Lattice parameter c of W5Mo3 (P2) versus pressure: search for a target value

Runs with PET-MAD-S 1.6 in UPET determine at which pressure the lattice parameter c of W5Mo3 (P2) comes to 5.13 Å, within 0.01 Å. Results can be obtained for 0, 4, 8, 12 and 16 GPa, but not for intermediate or other settings.

We start at 8 GPa and obtain 5.19 Å.

As the value is too high and pressure usually shortens the lattice parameters, the next run uses 16 GPa. The result is 5.13 Å.

The result meets the target of 5.13 Å within tolerance, so the search stops here, after two runs.